The task is to find the biaxial strain in the (010) plane at which the band gap of TiSiO4 (Cmmm) reaches 2.83 eV, to within 0.01 eV. Calculations with G0W0@PBE in VASP are used to answer it. Relaxed structures from PBE served as the starting point for these calculations. The settings that can be calculated are -1.6, -0.8, 0, +0.8 and +1.6 %. Values in between cannot be run.

We began at −0.8 %, which gives 2.81 eV.
This is too low, and a single run does not show which way to go, so a second run was made at 0 %. It gives 2.79 eV.
On a linear estimate the target lies at roughly −1.60 %, so the next run was at −1.6 %. It gives 2.83 eV.
That is close enough to the target, and the search stops at this point.